We want to find the number of layers at which PbSe (Cmcm) has a minimum direct gap of 0.885 eV, to within 0.020 eV. The calculations are done with rev-vdW-DF2 in VASP 6.6.1. For this question, only the settings 1, 2, 3 and 4 layers are open to us in the runs.

We begin with 3 layers, which yields 0.956 eV. This is too high, and one point alone does not tell us which way to move. The second run, at 4 layers, gives 0.886 eV. With this, the target of 0.885 eV is met within the tolerance, and the search stops.